Target: a longitudinal speed of sound of 6.403 km/s, within 0.070 km/s, among 10 crystals of space group Pm-3. Candidates are computed one by one using PET-OMat-S in UPET.

The known mean atomic mass of each candidate:

| candidate | mean atomic mass (u) |
|---|---|
| Nb6AlIn | 87.4 |
| Ta6GaPb | 170.3 |
| Nb6SiPb | 99.1 |
| Cr6GaPb | 73.6 |
| CoAgMo6 | 92.8 |
| Cr6InSi | 56.9 |
| Zr6AlSn | 86.6 |
| CoNiMo6 | 86.7 |
| Mn6FePd | 61.5 |
| Mo6SiGe | 84.6 |

Among crystals of space group Pm-3, a higher mean atomic mass has mostly gone with a lower longitudinal speed of sound in earlier results. The choice follows this.

The search begins with Ta6GaPb, at 3.805 km/s. Since the value is too low, we pick Cr6GaPb with its lower mean atomic mass (73.6 u) and obtain 5.206 km/s. Below the target, hence Cr6InSi next, whose mean atomic mass of 56.9 u is lower. Result: 6.383 km/s. This lies close enough to the target of 6.403 km/s, which makes this crystal the answer.